We want to find the strain along [010] under uniaxial stress at which Nb2AsP (Pc) has a volume per atom of 16.913 Å³, give or take 0.007 Å³. To do so, we run calculations with PBE in GPAW. Only the following settings can be computed: 0, +0.5, +1 and +1.5 %.

The search opens at 0 %, with a result of 16.822 Å³.

The value so far is too low. Since stretching a crystal usually gives it more volume, the next setting to try is +0.5 %, on the side this points to. It gives 16.863 Å³.

A straight line through the last two runs reaches the target at about +1.11 %. The nearest available setting is +1 %, which gives 16.910 Å³.

This is close enough to the target of 16.913 Å³, so the search stops after three runs.